## On the mean nearest-neighbour distance of crystals that contain tantalum and the search for a target value

We search 9 crystals that contain tantalum for a mean nearest-neighbour distance of 2.227 Å, allowing a tolerance of 0.010 Å. Each candidate is treated individually with the unnamed code at the r2SCAN level.

The table below lists the previously known mean atomic mass of each candidate.

| candidate | structure | mean atomic mass (u) |
|---|---|---|
| LaTaPb2O6 | I4/m | 83.03 |
| Ba2TaGaO6 | Fm-3m | 62.13 |
| Ta2AlRuPb4O12 | I4/mmm | 75.54 |
| TaNbSe5 | P2/m | 95.53 |
| TiTaNbCN2 | P1 | 60.29 |
| ZrTa3C4 | P2_1/m | 85.26 |
| Ta2NbWMo2 | Cmm2 | 138.42 |
| TaV3O10 | P1 | 35.27 |
| TaNb4C2N3 | P-6m2 | 61.86 |

Earlier results for crystals that contain tantalum show that those with a higher mean atomic mass mostly also have a larger mean nearest-neighbour distance. This tendency guides the choice of candidates.

1. The initial candidate, Ta2AlRuPb4O12, returns a mean nearest-neighbour distance of 2.096 Å.
2. The result being too low, the search proceeds to ZrTa3C4, whose mean atomic mass of 85.26 u is higher. It returns 2.230 Å.

This identifies the crystal sought, and no further candidates need to be examined.